## Ga5AsP4 (Cm): adjusting share of P replaced by Sb to reach a given density

Target: a density of 5.39 g/cm³ for Ga5AsP4 (Cm), to within 0.04 g/cm³, by varying the share of P replaced by Sb. Calculations were done with PET-MAD-S 1.6 in UPET. We can carry out calculations at 0, 12.5, 50, 87.5 and 100 %, and at no other settings.

We started at 0 %, which gives 4.39 g/cm³. Starting from an extreme setting gave a value below the target. That leaves only the settings on one side, and 12.5 % comes next, at 4.58 g/cm³. The last two points, joined by a straight line, meet the target at about 66 %. We used 50 %, the nearest setting, which gives 5.04 g/cm³. From the last two runs, a linear estimate gives roughly 79 %. The run at 87.5 %, the closest available, yields 5.37 g/cm³. That is within the tolerance of the target, so the search stops here.